Runs with r2SCAN in GPAW are used to find the share of N replaced by As at which AlN (rock salt) reaches a density of 4.27 g/cm³. A deviation of up to 0.03 g/cm³ is accepted. Calculations are available only at 0, 25, 50, 75 and 100 %.

A first calculation at 75 % yields 4.49 g/cm³. The value so far is above the target. The direction of change is not yet known. A second run at 100 % gives 4.64 g/cm³.

The straight line through the last two points gives 38 %. The nearest possible setting is 50 %. There the value is 4.36 g/cm³. The last two runs define a straight line. It meets the target at about 34 %. The next run is at 25 %, the nearest available setting, and gives 4.25 g/cm³. This is within the tolerance. The search ends here.